Calculations with PBE, performed in CP2K, are used to find the pressure that brings the volume per atom of Si2SnC (Pmm2) to 17.4 Å³ within 0.1 Å³. Runs are possible at 0, 2.5, 5 and 10 GPa only, and no other settings were considered.

A first run at 5 GPa gives 17.0 Å³. It is known that pressure lowers the volume per atom. With the value so far too low, 2.5 GPa was therefore calculated next, giving 17.4 Å³. Since the deviation from 17.4 Å³ is within the tolerance, this setting was accepted and the search was terminated after two runs.